At which strain along [001] under uniaxial stress does NbTe4 (P4/mcc) have a density of 6.603 g/cm³, within 0.007 g/cm³? To find out, we run r2SCAN calculations in GPAW 26.7.0 at several settings. Calculations are available only at 0, +0.75, +1.5 and +2.25 %, so the answer has to be chosen from among these settings.

Starting at 0 %, the result is 6.686 g/cm³. We know that stretching a crystal usually lowers its density. With the value so far too high, this tells us to continue with +0.75 %, and that run yields 6.652 g/cm³. The linear estimate from the last two runs is about +1.83 %, so the next run is at the nearest available setting, +1.5 %. It gives 6.624 g/cm³. A straight line through the last two runs reaches the target at about +2.06 %. The nearest available setting is +2.25 %, which gives 6.589 g/cm³. The search therefore stops without success. The results for +1.5 % and +2.25 %, two neighbouring settings, enclose 6.603 g/cm³, but neither is within the tolerance. We report +2.25 % as the closest, with 6.589 g/cm³, and note that a straight line between the two results reaches the target at about +1.95 %.